The search seeks, among 11 crystals of space group P3m1, one with an elastic constant C12 of 61.61 GPa to within 7.00 GPa, calculating each candidate in turn with MACE-MPA-0 in MACE. For each candidate, the volume per atom from earlier calculations is as follows.

```
candidate	volume per atom (Å³)
Mg2Cd2SeS3	25.78
Co2CuW	12.70
AlGa2InSb4	31.29
ZnCuO2	12.06
MgZn2HgO4	13.66
TiMnSbAs	18.90
Al3In3As4N2	21.48
Hf3Al2MoN2	14.97
Hg6TeSe2S3	30.05
TaNb5N6	12.90
HfMoN	13.40
```

The choice is guided by earlier results for crystals of space group P3m1, in which the elastic constant C12 is mostly lower where the volume per atom is larger.

The first calculation, of HfMoN, yields 147.72 GPa.

Too high, so the search turns to a larger volume per atom, choosing Al3In3As4N2 (21.48 Å³), which gives 66.07 GPa.

This crystal is therefore the one sought, and the search ends.